## Tuning the volume per atom of ScGaIn2O6 (P-6m2) by pressure

We want to find the pressure at which ScGaIn2O6 (P-6m2) has a volume per atom of 12.493 Å³, to within 0.030 Å³. The calculations are done with PBE in VASP. In this protocol, the allowed settings are fixed to 0, 2, 4, 6 and 8 GPa. Intermediate settings cannot be run.

We start at 0 GPa and obtain 12.635 Å³. Known from physics: pressure lowers the volume per atom. With the current value too high, the search moves to 2 GPa and obtains 12.480 Å³. The result is within the tolerance, which completes the search. In total we made two runs. By interpolation between the runs, the setting for exactly 12.493 Å³ is about 1.83 GPa.